For SiC (P6_3mc), we need the biaxial strain in the (0001) plane at which its strain normal to the plane comes to −1.3 % within 0.3 %. We find it with CHGNet 0.3.0 runs in the chgnet package. Only the settings -3, -1.5, +1.5 and +3 % are available for runs.

Starting at +3 %, the calculation yields −2.5 %.

Next comes +1.5 %, chosen because a crystal that is stretched in a plane usually gets thinner across it and the value so far is too low. This run gives −1.3 %.

That is close enough to the target of −1.3 %, and the search stops here.